I want to find which of 14 crystals that contain sulfur has a band gap of 5.12 eV, within 0.10 eV. I calculate the band gap for one candidate at a time with MVS in VASP 6.6.1. I used structures relaxed beforehand with HSE06.

I list the known mean atomic mass of every candidate here:

| candidate | structure | mean atomic mass (u) |
|---|---|---|
| Be8S7O | Imm2 | 20 |
| GeSnS4 | I-4 | 53 |
| ZnGa2CdCu2S6 | P1 | 53 |
| Be4SO3 | Imma | 15 |
| Cu2HgGeS4 | I-42m | 66 |
| Cu4Se3C4SN4 | R3m | 39 |
| Ag3Te2C3SN3 | Cm | 57 |
| ZnGaCuS3 | Cm | 49 |
| Ag3TeC3S2N3 | Cm | 49 |
| GaCuS2 | I-42d | 49 |
| AlCuS2 | I-42d | 39 |
| Al2CuAuS4 | I-4 | 55 |
| GaInCu2S4 | I-4 | 55 |
| CuInS2 | I-42d | 61 |

From what I have seen before for crystals that contain sulfur, the band gap tends to fall as the mean atomic mass rises. I pick candidates on that basis.

Starting with Cu2HgGeS4, I get a band gap of 0.91 eV.

To bring the value up I chose Be4SO3, whose mean atomic mass of 15 u is lower. Its result is 5.11 eV.

This is within tolerance, so the search ends here after two runs.